We sought, among 8 crystals that contain gallium, a crystal with a minimum direct gap of 0.520 eV to within 0.020 eV. Candidates were calculated one after another with LMBJ using VASP. All structures used here were relaxed beforehand with r2SCAN. The known values of the mean atomic mass for the candidates are given in the following table.

| candidate | structure | mean atomic mass (u) |
|---|---|---|
| GaInCu2S4 | I-42m | 54.98 |
| Ga3Sb2As | Imm2 | 87.94 |
| GaSb | wurtzite | 95.74 |
| AlGaSe2 | I4/mcm | 63.66 |
| AlGaInP3 | Imm2 | 50.74 |
| GaAlSb2 | Pmn2_1 | 85.06 |
| GaInAu2S4 | I-42m | 88.34 |
| AlGaInSb3 | Imm2 | 96.13 |

Earlier results establish a tendency within crystals that contain gallium: those with a higher mean atomic mass mostly have a smaller minimum direct gap. The candidates were chosen with this in mind.

The search started with GaInCu2S4, whose minimum direct gap comes out as 0.917 eV. Since the result is too high, AlGaSe2, whose mean atomic mass is higher at 63.66 u, was calculated next, giving 0.509 eV. The target is met by AlGaSe2, which gives 0.509 eV.